The shear modulus of Pd (fcc) should come to 39.5 GPa, within 0.5 GPa. I search over the pressure, with PET-OMAD-S in UPET 0.3.1. I can only run the calculation at 0, 2, 4, 6 and 8 GPa.

At 0 GPa the result is 32.3 GPa.

I started at one end of the available settings and the value was too low. Every remaining setting lies on one side. With 2 GPa the value is 35.3 GPa.

A linear estimate gives about 4.8 GPa. I take 4 GPa, the nearest setting, and get 38.1 GPa.

Still short of the target. I move further, to 8 GPa: 43.0 GPa.

A straight line through the last two runs reaches the target at about 5.1 GPa. The nearest setting available is 6 GPa, which gives 40.6 GPa.

There is no setting to report. The target sits between the results for the adjacent settings 4 GPa and 6 GPa, and neither is close enough. Of the two, 6 GPa is closer (40.6 GPa). On a straight line between them, 39.5 GPa corresponds to about 5.1 GPa.

For reference, I list the runs above in chronological order.

```
pressure (GPa)	shear modulus (GPa)
0	32.3
2	35.3
4	38.1
8	43.0
6	40.6
```